This search determines which of 10 crystals of space group R32 reaches a mean nearest-neighbour distance of 1.58 Å within 0.04 Å. The mean nearest-neighbour distance is obtained with r2SCAN in VASP, for one candidate per run.

The mean atomic mass of each candidate is already known and is listed below.

| candidate | mean atomic mass (u) |
|---|---|
| AgAu5 | 182.1 |
| LaAl2InO6 | 40.4 |
| RbZn2BCl2O3 | 38.4 |
| ZnSnO3 | 46.4 |
| LaYGa2O6 | 46.3 |
| SrAl2B2S7 | 32.3 |
| BaAl2B2O7 | 27.1 |
| Mg5Au | 53.1 |
| Sc5AlN6 | 28.0 |
| Mo3AsP2 | 70.8 |

Earlier results for crystals of space group R32 show that those with a higher mean atomic mass mostly have a larger mean nearest-neighbour distance. This guides the choice of candidates.

The search begins with Mo3AsP2, which gives 2.47 Å. Since the value exceeds the target, the search moves to a lower mean atomic mass. Sc5AlN6, at 28.0 u, gives 2.06 Å. The value is too high. BaAl2B2O7, with its lower mean atomic mass of 27.1 u, is calculated next and yields 1.56 Å. The value lies within the tolerance around the target of 1.58 Å, so this crystal is the one sought.